The formation energy of 11 crystals of four elements is calculated one by one with r2SCAN in GPAW until one comes to −1.1627 eV/atom within 0.1000 eV/atom. Known values of mean atomic mass for all candidates:

| candidate | structure | mean atomic mass (u) |
|---|---|---|
| Ba2ScNbO6 | Fm-3m | 50.85 |
| ZrV5CN5 | P3m1 | 35.66 |
| AlGa2In5Te8 | C2 | 110.08 |
| Ba2ScBiO6 | P4/mmm | 62.46 |
| NaPb2BiO6 | P4mm | 74.24 |
| BaSrTi2O6 | Fm-3m | 41.67 |
| CdPbSeS | I-4m2 | 107.66 |
| HfWSiGe | P2_1/m | 115.76 |
| ZnCdSn2As4 | I-4 | 89.36 |
| AlIn2SbP2 | P3m1 | 73.39 |
| MgZnCd3Te5 | Cm | 106.49 |

Within crystals of four elements, earlier data link a higher mean atomic mass with a higher formation energy in most cases. This guides the choice, and the rule is not applied beyond crystals of four elements.

First candidate: BaSrTi2O6, giving −3.3925 eV/atom. This is too low, so a crystal with a higher mean atomic mass is next: ZnCdSn2As4, with 89.36 u. It gives −0.2332 eV/atom. A linear estimate through the last two points gives a mean atomic mass of about 75.33 u, so NaPb2BiO6, at 74.24 u, is next. It yields −1.0984 eV/atom. This crystal is the one sought, and the search ends after three runs.